**Searching among films with (010) faces for a target ionisation energy**

The question is which of 11 films with (010) faces reaches an ionisation energy of 5.1 eV, to within 0.1 eV. Each candidate is calculated in turn using revTPSS in VASP. All structures used here had first been relaxed with PBEsol.

Values of band gap from earlier calculations are collected for all candidates in the following table.

| candidate | crystal structure | film | band gap (eV) |
|---|---|---|---|
| TaAlO4(010) | C2/c | 15.0 Å | 3.2 |
| Mg2SnO4(010) | Pbam | 14.7 Å | 3.2 |
| Al3SbAs2(010) | Imm2 | 18.6 Å | 0.5 |
| SnS(010) | Pnma | 8.0 Å | 1.2 |
| ZrHfSe2O2(010) | – | 7 Å, Se at the surface | 0.2 |
| Ge5Te2Se2S(010) | Cm | 8.0 Å | 0.5 |
| Y2Sc2InN5(010) | Immm | 4.7 Å | 1.1 |
| Ga2InAsP2(010) | Imm2 | 8.0 Å | 0.8 |
| Pb5SeS4(010) | Immm | 8.9 Å | 0.9 |
| KCSN(010) | Pbcm | 13.1 Å | 4.3 |
| HfSiO4(010) | Cmmm | 13.0 Å | 1.6 |

For films with (010) faces, earlier results show that a larger band gap mostly goes with a higher ionisation energy, and the choice of candidates followed this trend. For the first candidate, Ga2InAsP2(010), the result is 4.9 eV. The value lies below the target. The next candidate, Pb5SeS4(010), has a larger band gap of 0.9 eV and gives 4.4 eV. The result of Pb5SeS4(010) goes against the rule of thumb and lies further from the target, so the band gap does not explain everything. The search continues. Since the value is too low, the next candidate is HfSiO4(010), with a larger band gap of 1.6 eV. Its result is 7.3 eV. The last two results give a linear estimate of about 1.1 eV for the band gap. Among the candidates left, Y2Sc2InN5(010) is closest with 1.1 eV, and its result is 3.5 eV. A straight line through the last two results suggests a band gap near 1.3 eV. Of those remaining, SnS(010) (1.2 eV) is closest, and it gives 5.1 eV. This is within the tolerance, and the search ended after five runs with this crystal.